For KMgF3 (cubic perovskite), the biaxial strain in the (001) plane is sought at which the basal-plane lattice thermal conductivity at 300 K equals 5.61 W/(m K) to within 0.10 W/(m K). The calculations use PBEsol in VASP. Only the settings -1.6, -0.8, +0.8 and +1.6 % are available for runs.

The initial run at -0.8 % gives a value of 6.70 W/(m K).

Too high. With one run only, the direction is unclear, and a second run at +0.8 % is made. It yields 5.55 W/(m K).

The result lies within the tolerance of the target value, so the search is complete after two runs.

Interpolating between the runs gives about +0.717 % for a value of exactly 5.61 W/(m K).